At which pressure does the Fermi velocity of Ir (fcc) reach 8.40 ×10⁵ m/s, within 0.02 ×10⁵ m/s? Calculations with r2SCAN in VASP are used to find it. Runs are possible at 0, 5, 10 and 15 GPa only.

Starting at 0 GPa gives 7.98 ×10⁵ m/s.

Too low at the extreme setting, so the next run moves inward. At 10 GPa the result is 8.26 ×10⁵ m/s.

The last two results, joined by a straight line, reach the target at about 15.0 GPa. At 15 GPa, the nearest available setting, the result is 8.39 ×10⁵ m/s.

That meets the target of 8.40 ×10⁵ m/s. Search complete.